# Finding the pressure at which La2NiSiS6 (P4/mmm) reaches a target volume per atom

We want the pressure at which La2NiSiS6 (P4/mmm) has a volume per atom of 18.4 Å³. A tolerance of 0.1 Å³ is allowed. The runs use PET-OMat-S in UPET. Runs are possible only at 0, 5, 10 and 15 GPa.

We start at 10 GPa. The result is 17.6 Å³. We try 5 GPa next, because the value is too low and pressure lowers the volume per atom. The run gives 18.3 Å³. The result lies within the tolerance, so the search is over.